Among 13 crystals of four elements, we search for one whose mean nearest-neighbour distance is 2.584 Å within 0.030 Å. The candidates are calculated one by one with PBE, using VASP.

We start from the known mean atomic mass of each candidate, listed here.

```
candidate    structure  mean atomic mass (u)
GaIn3As3P          R3m                  83.7
LiNiBrO6          P312                  26.8
AlGaCu2Se4         I-4                  67.5
TiNbAl3Cu3       P-4m2                  51.5
SrCaCd2O4       P4/mmm                  52.1
Zr3Hf3RuN7        I4mm                  72.0
MgZnSi2O6           Cm                  24.2
MgPb2TeO6        Fm-3m                  66.2
Na2Pb2I3Cl3      P-4m2                  94.7
AlGaBP3           Imm2                  33.4
CaLa2SnO6          R-3                  53.3
Sc10GaInN12       C2/m                  33.4
Li4FeCuO4         P2/m                  21.1
```

Earlier results suggest a useful rule for crystals of four elements: those with a higher mean atomic mass mostly have a larger mean nearest-neighbour distance. The search followed this rule.

First we calculate Sc10GaInN12 and obtain 2.232 Å. Since the value is too low, the next choice is CaLa2SnO6, with a higher mean atomic mass of 53.3 u. Its result is 2.175 Å. CaLa2SnO6 did not behave as the rule of thumb predicts, so the mean atomic mass is not all that counts. The search continues from here. To bring the value up, we take GaIn3As3P, which has a higher mean atomic mass (83.7 u). This gives 2.584 Å. This crystal therefore meets the requirement, which completes the search after three runs.